This part of the data set asks at which pressure the lattice parameter c of YSc2N3 (P-3m1) reaches 15.78 Å, within 0.01 Å. The answer comes from calculations with PET-OMAD-S in UPET. The settings covered by the runs are 0, 3, 6 and 12 GPa. No other settings can be checked with this data.

The first run, at 12 GPa, gives 15.64 Å.

The current value is too low, and pressure usually shortens the lattice parameters. The search therefore moves to 6 GPa, which gives 15.78 Å.

That lies close enough to the target of 15.78 Å, so no further runs are needed.